Calculations with PET-MAD-S 1.6 in UPET locate the biaxial strain in the (001) plane that brings the density of CsI (rock salt) to 3.479 g/cm³, within 0.020 g/cm³. The computed data cover only the settings -3, -1.5, 0, +1.5 and +3 %.

At +1.5 % the result is 3.577 g/cm³. With the current value too high, the search moves to +3 %, because stretching a crystal usually lowers its density. This setting gives 3.476 g/cm³.

This meets the target within the tolerance and concludes the search. Interpolation between the runs places the exact value of 3.479 g/cm³ at about +2.96 %.